Selecting from crystals of space group Pmm2 that contain nitrogen by shear modulus

Among 14 crystals of space group Pmm2 that contain nitrogen, one with a shear modulus of 211.0 GPa, within 7.0 GPa, is sought. The shear modulus is obtained with PET-MAD-S 1.6 in UPET 0.3.1, one candidate per run.

The formation energy of each candidate is known from earlier calculations and is listed below.

| candidate | formation energy (eV/atom) |
|---|---|
| AlIn3SbN3 | -0.087 |
| NbW3C2N2 | -0.471 |
| TiMoN2 | -1.260 |
| AlGaAsN | -0.473 |
| Ti3Mo5N8 | -1.038 |
| TiWCN | -0.758 |
| TiTaNbN3 | -1.538 |
| HfTi2TaN4 | -1.758 |
| TaNbN2 | -1.367 |
| ZrHfTi2N4 | -1.883 |
| NbV3C2N2 | -0.861 |
| AlGaBiN | -0.127 |
| Nb4CN3 | -1.179 |
| HfTiTa2N4 | -1.629 |

The candidates are crystals of space group Pmm2 that contain nitrogen. For such crystals of space group Pmm2 that contain nitrogen, earlier results link a higher formation energy with a lower shear modulus in most cases. The choice relies on this link.

For the first candidate, Ti3Mo5N8, the shear modulus comes out as 171.5 GPa.

Below target. Next is TiMoN2, chosen for its lower formation energy (-1.260 eV/atom), with the result 191.2 GPa.

Joining the two most recent results by a straight line indicates a formation energy of about -1.483 eV/atom. Among those left, TiTaNbN3 (-1.538 eV/atom) lies nearest and gives 226.5 GPa.

On a linear estimate, the target corresponds to a formation energy of about -1.416 eV/atom. Among the candidates not yet tried, TaNbN2 is closest with -1.367 eV/atom. Its result is 214.6 GPa.

With this result the target of 211.0 GPa is met, and the search stops after four runs.